## Candidate crystals of four elements for a prescribed effective hole mass

We seek a crystal with an effective hole mass of 1.876 mₑ, within 0.070 mₑ, among 11 crystals of four elements. Each candidate is calculated in turn with r2SCAN, using VASP 6.6.1.

For each candidate, earlier calculations provide the band gap. They are summarised below.

```json
[
  {"candidate": "Y2Sc2InN5", "structure": "Immm", "band gap (eV)": 1.0},
  {"candidate": "Al3Ga2AsP4", "structure": "Imm2", "band gap (eV)": 1.8},
  {"candidate": "Ba2MgGe2O7", "structure": "P-42_1m", "band gap (eV)": 4.4},
  {"candidate": "KLaHf2O6", "structure": "Amm2", "band gap (eV)": 4.1},
  {"candidate": "Y2Sc2GaN5", "structure": "R3m", "band gap (eV)": 0.8},
  {"candidate": "SiGeAs2O", "structure": "P2_1", "band gap (eV)": 1.2},
  {"candidate": "ZnCd6HgSe8", "structure": "P1", "band gap (eV)": 0.9},
  {"candidate": "LiIn3P2Te2", "structure": "P-4m2", "band gap (eV)": 1.1},
  {"candidate": "AlInSbP", "structure": "P3m1", "band gap (eV)": 0.4},
  {"candidate": "LaMgScO4", "structure": "P4/nmm", "band gap (eV)": 2.6},
  {"candidate": "Cs3CdPb2F9", "structure": "P-3m1", "band gap (eV)": 4.3}
]
```

For crystals of four elements, those with a larger band gap have mostly shown a larger effective hole mass in earlier results. The choice of the next candidate follows this pattern.

1. The calculation begins with ZnCd6HgSe8 and yields 0.226 mₑ.
2. Too low a value calls for a larger band gap. The candidate Al3Ga2AsP4, with 1.8 eV, is calculated next and gives 0.290 mₑ.
3. The value falls short of the target, so the search moves to a larger band gap. The next candidate, LaMgScO4, has 2.6 eV. It yields 2.070 mₑ.

The search ends without a match. The results so far and the rule that guided the search put the band gap of the wanted crystal between 1.8 eV and 2.6 eV. None of the untried candidates falls in that range. The closest result was that of LaMgScO4, at 2.070 mₑ.